### Volume per atom of Ni3Cu3Sn2 (R-3m) as a function of pressure

For Ni3Cu3Sn2 (R-3m), the pressure is sought at which the volume per atom equals 13.38 Å³ to within 0.06 Å³. Each run uses PBE in GPAW. The available settings are limited to 0, 4, 8 and 16 GPa.

A first calculation at 0 GPa gives 13.73 Å³. The value so far is too high. Since pressure lowers the volume per atom, the next setting is 8 GPa, which gives 13.05 Å³. A straight line through the last two runs reaches the target at about 4.1 GPa. The nearest available setting is 4 GPa, which gives 13.36 Å³. With this result inside the tolerance, the search is complete after three runs.